### SiGe2P3 (single layer): biaxial strain in its plane needed for a given mean nearest-neighbour distance

At which biaxial strain in its plane does the mean nearest-neighbour distance of SiGe2P3 (single layer) reach 2.3433 Å, within 0.0020 Å? PBE calculations in GPAW 26.7.0 answer this. The entries for this crystal cover 0, +1.5, +3 and +4.5 % and no other settings.

First run: 0 %, giving 2.3291 Å.

The last result is too low. As stretching a crystal usually moves its atoms apart, the next candidate is +1.5 %, whose run gives 2.3427 Å. This meets the target: at +1.5 % the result is 2.3427 Å, after two runs.